At what biaxial strain in the (0001) plane does the volume per atom of Ga6In6TeSe9S2 (P31m) reach 27.83 Å³, within 0.07 Å³? Calculations with PET-MAD-S 1.6+D3(BJ) in UPET answer this. The settings that can be computed are 0, +1.2, +2.4 and +3.6 %.

The first calculation is done at 0 %. It gives 26.97 Å³. A value that is too low calls for a change of setting. It is known that stretching a crystal usually gives it more volume. This points to +2.4 %. With +2.4 %, the value is 27.83 Å³. The result meets the target within the tolerance. No further runs are needed.